At which strain along [001] under uniaxial stress does the band gap of Zn5Se2S3 (Cm) reach 3.134 eV, within 0.010 eV? I answer this with mBJ calculations in VASP. I took crystal structures that had already been relaxed with r2SCAN. You can choose among 0, +1, +2 and +3 %, since these are the settings at which runs can be done.

At 0 %, the first result is 3.215 eV. Because the first setting was already the last one available in its direction, a value that is too high leaves me with one side to search. I pick +1 % and obtain 3.157 eV.

The direction is right but the step was not large enough. I continue to +2 % and obtain 3.095 eV. The search ends without a match. The target of 3.134 eV lies between the results for +1 % and +2 %, which are neighbours, yet both miss the tolerance. I report +1 % as the closest, with 3.157 eV. Interpolating linearly between the two gives about +1.4 %.

The following table gathers the runs described above, listed in the order I ran them.

```
strain (%)	band gap (eV)
0	3.215
1	3.157
2	3.095
```